We want to find the shear strain ε_xy at which K2Se (antifluorite) has a shortest interatomic distance of 3.268 Å, give or take 0.001 Å. To get there we run PBEsol calculations in the unnamed plane-wave code. Keep in mind that runs are possible only at 0, +0.29, +0.57, +0.86, +1.14, +1.43, +1.71 and +2 %, and at no other setting.

The first run is at +1.43 %, and it gives 3.275 Å.

That is too high, and from one run we can't tell which way to go. So we try +0.86 % as well, which gives 3.283 Å.

From the last two runs, a linear estimate says about +1.93 %. We go to +2 %, as close as we can get, and the result is 3.267 Å.

This is close enough to 3.268 Å, and we can stop after three runs.